In this example we had 10 selenium-doped crystals and wanted to find one with a change in volume per atom of −1.825 %, within 0.100 %. We calculated the change in volume per atom with r2SCAN+D3(BJ) in VASP 6.6.1, one candidate at a time. The following table shows the distance to the site's neighbours for each candidate, taken from earlier calculations.

```json
[
  {"candidate": "WMoTeS3", "crystal structure": "P3m1", "defect": "Se-doped, cell of 24 atoms", "mean distance to neighbours (Å)": 2.540},
  {"candidate": "WMo3Te8", "crystal structure": "Pm", "defect": "Se-doped, cell of 24 atoms", "mean distance to neighbours (Å)": 2.525},
  {"candidate": "ZrMoS4", "crystal structure": "P-6m2", "defect": "Se-doped, cell of 24 atoms", "mean distance to neighbours (Å)": 2.567},
  {"candidate": "BiI", "crystal structure": "C2/m", "defect": "Se-doped, cell of 24 atoms", "mean distance to neighbours (Å)": 2.738},
  {"candidate": "PtTe2", "crystal structure": "CdI2 type", "defect": "Se-doped, cell of 27 atoms", "mean distance to neighbours (Å)": 2.598},
  {"candidate": "Ga2AsN", "crystal structure": "P-4m2", "defect": "Se-doped, cell of 32 atoms", "mean distance to neighbours (Å)": 2.573},
  {"candidate": "GeS2", "crystal structure": "P4_2/nmc", "defect": "Se-doped, cell of 24 atoms", "mean distance to neighbours (Å)": 2.353},
  {"candidate": "Mo4Te3S5", "crystal structure": "P3m1", "defect": "Se-doped, cell of 48 atoms", "mean distance to neighbours (Å)": 2.548},
  {"candidate": "HfSiTe", "crystal structure": "P4/nmm", "defect": "Se-doped, cell of 24 atoms", "mean distance to neighbours (Å)": 2.749},
  {"candidate": "BiTeI", "crystal structure": "P6_3mc", "defect": "Se-doped, cell of 24 atoms", "mean distance to neighbours (Å)": 2.913}
]
```

Among selenium-doped crystals, a larger distance to the site's neighbours had mostly gone together with a smaller change in volume per atom in earlier results. This pattern helped us decide which candidate to try.

We began with Se-doped WMoTeS3 and obtained a change in volume per atom of 1.095 %. Since the value was too high, the next candidate needed a larger distance to the site's neighbours. We took Se-doped HfSiTe (2.749 Å), which gave −1.480 %. The result was above the target. We therefore picked Se-doped BiTeI, with a larger distance to the site's neighbours of 2.913 Å, and got −1.949 %. At this point the search stopped without a match. Based on the results so far and the rule that guided the search, the crystal we wanted should have had a distance to the site's neighbours between 2.749 Å and 2.913 Å, but none of the untried candidates fell in that range. The closest result came from Se-doped BiTeI, with −1.949 %.